## Searching crystals that contain sulfur for a given density

The task is to find, among 12 crystals that contain sulfur, one with a density of 8.72 g/cm³, within 0.20 g/cm³. Candidates are calculated one by one with rev-vdW-DF2 in VASP. Candidates and their known mean atomic mass:

```
candidate           mean atomic mass (u)
NbW3SeS7 (P3m1)                     79.0
CdSe4S (Pmn2_1)                     76.7
PtSnSe2S2 (P2_1/m)                  89.3
PtMoSnS6 (P3m1)                     66.9
Sr2Pb2SO3 (Fmm2)                    83.7
Ti4Se5S3 (P3m1)                     56.9
Re4Te5SeS2 (Pm)                    127.2
Sn8Te3Se4S (Pm)                    105.0
Ge3SnSe3S (Pm)                      75.7
PdPtS2 (R3m)                        91.4
WMo3S12 (P4)                        53.5
W4Te2Se3S3 (P3m1)                  110.3
```

Earlier results for crystals that contain sulfur show a trend. Those with a higher mean atomic mass mostly have a higher density. This guides the choice.

For Sn8Te3Se4S, the first candidate, the calculation gives 6.02 g/cm³. Too low. Next comes a crystal with a higher mean atomic mass, Re4Te5SeS2 (127.2 u). Result: 9.39 g/cm³. Too high. Next comes a crystal with a lower mean atomic mass, W4Te2Se3S3 (110.3 u). Result: 8.85 g/cm³. This is the crystal that was sought.